### Reaching a set density in ScFeGe (P-62m) by changing the biaxial strain in the (10-10) plane

The question is at which biaxial strain in the (10-10) plane the density of ScFeGe (P-62m) reaches 5.95 g/cm³, within 0.01 g/cm³. We answer it with PBE calculations in VASP. Any run has to use one of -1, -0.5, 0, +0.5 and +1 %. Settings in between are not available.

Starting from 0 %, we obtain 5.98 g/cm³. The current value is too high, and stretching a crystal usually lowers its density. So the next run uses +1 %. The result is 5.92 g/cm³. The linear estimate from the last two runs is about +0.50 %. The nearest setting we can use is +0.5 %: 5.95 g/cm³. That is within the tolerance, so the search stops here.